### Adjusting the share of K replaced by Rb until KBr (rock salt) has the wanted transverse speed of sound

The task is to find the share of K replaced by Rb at which KBr (rock salt) has a transverse speed of sound of 1.487 km/s, within 0.010 km/s. I use PBEsol calculations in Quantum ESPRESSO for it. The available runs cover 0, 25, 50, 75 and 100 %, with nothing in between.

I start at 0 % and get 1.711 km/s. The first run was made at an extreme of the available settings, and the value obtained was too high. Only the settings on one side therefore remain, and 50 % is taken next. It gives 1.547 km/s.

The linear estimate from the last two runs puts the target at about 68 %. At 75 %, the closest setting I can use, the value is 1.482 km/s. That is within the tolerance, and the search stops here.